**Adjusting biaxial strain in its plane to bring WMoS4 (single layer) to a target band gap**

I want the biaxial strain in its plane at which WMoS4 (single layer) has a band gap of 1.699 eV, to within 0.040 eV. The runs are PBE calculations in VASP. I can only run the calculations at 0, +1, +2 and +4 %.

At +1 % the first run gives 1.504 eV. This falls short of the target. I do not yet know the direction, so the second run is at 0 %. Result: 1.716 eV. This is close enough to 1.699 eV, and the search ends. Interpolating between runs places exactly 1.699 eV near +0.08 %.